Picking a crystal from crystals of space group C2/m that contain oxygen by its band gap

Which of these 10 crystals of space group C2/m that contain oxygen has a band gap of 3.59 eV, within 0.10 eV? I calculated the band gap with PBE in VASP, one candidate at a time. All structures come from an earlier relaxation with r2SCAN. I had the mean atomic mass for every candidate beforehand. Here it is:

```
candidate	mean atomic mass (u)
LuScTi2O7	39
ZrHfGe2O8	45
LaY5Nb2O14	45
ZrHfTi2O8	41
SiGeSn2O8	39
ZrHfSi2O8	38
Li3Al2GaO6	20
In2O3	56
TiRu3O8	40
Mg4ZnO5	24
```

I chose the next candidate using a trend from earlier results for crystals of space group C2/m that contain oxygen: where the mean atomic mass is higher, the band gap is mostly smaller.

First candidate: ZrHfTi2O8, with 2.14 eV. Too low. I moved to Mg4ZnO5, whose mean atomic mass is lower at 24 u, and got 3.59 eV. That is close enough to 3.59 eV, so the search ends with this crystal.